## Sr2TiNbO6 (P4/mmm): pressure required for a target lattice parameter a

The aim is the pressure that brings the lattice parameter a of Sr2TiNbO6 (P4/mmm) to 3.93 Å, within 0.01 Å. Calculations with PBEsol in the unnamed code answer this. Calculations are available only at 0, 4, 8 and 16 GPa.

At 16 GPa, the first run yields 3.86 Å.
4 GPa is chosen next because the value is too low and pressure usually shortens the lattice parameters. It gives 3.93 Å.
This is within tolerance of the target, and the search ends.